Search among crystals that contain beryllium for a chosen band gap

Which of 9 crystals that contain beryllium has a band gap of 2.0 eV, within 0.1 eV? The band gap is calculated for one candidate at a time with PBEsol in VASP. Below is the formation energy for every candidate. These values were calculated earlier.

```
candidate,formation energy (eV/atom)
ZnBe3SO3 (Pm),-1.9188
ZnBe3TeO3 (Pm),-1.7105
Ta3Be2 (P4/mbm),-0.1626
BeCd5Se3S3 (P3m1),-0.5495
Ce2BeAs2Te (P-6m2),-0.6085
Ta2Be (I4/mcm),-0.1481
MgZn2Be2O5 (Cm),-2.1811
Be3Cd3SeS5 (P3m1),-0.7002
Be12Pt (I4/mmm),-0.0955
```

The choice is guided by earlier results for crystals that contain beryllium. In these, a higher formation energy mostly comes with a smaller band gap.

Be12Pt is calculated first. It gives 0.0 eV. This is too low. A crystal with a lower formation energy is next: ZnBe3TeO3, with -1.7105 eV/atom. It gives 0.0 eV. The value falls short. Moving to a lower formation energy, the next candidate is MgZn2Be2O5 (-2.1811 eV/atom). It gives 2.3 eV. A linear estimate from the last two results gives a formation energy of about -2.1197 eV/atom. The closest remaining candidate is ZnBe3SO3, at -1.9188 eV/atom. The result is 1.4 eV. Search closed without a match after four runs. The results so far and the search rule put the wanted formation energy between -2.1811 eV/atom and -1.9188 eV/atom. No untried candidate has a formation energy in that interval. The closest result was that of MgZn2Be2O5, at 2.3 eV.